Finding a target maximum atomic spin moment among crystals of two elements

Out of 11 crystals of two elements, we want one whose maximum atomic spin moment comes to 5.990 μB, with a tolerance of 0.200 μB. The maximum atomic spin moment is computed with PW91 in PySCF, one candidate after another. Before running these calculations, we relaxed all structures with PBEsol.

Earlier calculations give the density of states near the Fermi level for each of the candidates, as listed below.

```
candidate           DOS within 0.2 eV of the Fermi level (states/eV per atom)
Ni3Pt (Cu3Au type)                                                        1.5
GdP (rock salt)                                                           0.1
SmS (rock salt)                                                           0.6
MnS (NiAs type)                                                           0.6
GdN (rock salt)                                                           0.0
MnTe (NiAs type)                                                          0.8
MnSe (NiAs type)                                                          0.6
VSn2 (P6_422)                                                             0.6
GdAs (rock salt)                                                          0.1
Mn3Pt (Cu3Au type)                                                        1.1
FeNi (P4/mmm)                                                             0.6
```

We can use a trend from earlier results here. For crystals of two elements, those with a higher density of states near the Fermi level mostly have a smaller maximum atomic spin moment. For GdN, the first crystal we try, the result is 7.122 μB. Since the result is too high, the next candidate should have a higher density of states near the Fermi level. We take GdP (0.1 states/eV per atom) and get 7.064 μB. To bring the result down, we choose SmS, whose density of states near the Fermi level of 0.6 states/eV per atom is higher. Its result is 5.975 μB. This is the crystal we were looking for, so the search stops here.